# Finding the pressure that gives NaN3 (C2/m) a chosen density

Using PBEsol in VASP 6.6.1, I searched for the pressure at which NaN3 (C2/m) has a density of 2.149 g/cm³, within 0.020 g/cm³. Only the settings 0, 1.5, 3, 4.5 and 6 GPa are open to calculation here.

I started at 0 GPa, which gives 1.869 g/cm³. So far the value is too low. Since pressure raises the density, I moved to 1.5 GPa, which gives 2.030 g/cm³. A straight line through the two latest runs points to about 2.6 GPa. The nearest available setting is 3 GPa, where I obtained 2.140 g/cm³. This is within the tolerance, so I ended the search here.